# Biaxial strain in the (100) plane and the volume per atom of GaBi2SbTe6 (Cm)

The aim was to find the biaxial strain in the (100) plane that brings the volume per atom of GaBi2SbTe6 (Cm) to 32.140 Å³, within 0.040 Å³. I calculated it with rev-vdW-DF2 in VASP. Only the settings -1.5, -0.75, 0, +0.75 and +1.5 % are open to calculation here.

The first run, at 0 %, gives 32.553 Å³.

So far the value is too high. Since stretching a crystal usually gives it more volume, I moved to -0.75 %, which gives 32.358 Å³.

Taking the last two runs and joining them by a straight line gives about -1.59 % for the target. Running -1.5 %, the closest available, gives 32.163 Å³.

That is close enough to 32.140 Å³. The search ends at -1.5 %, with 32.163 Å³.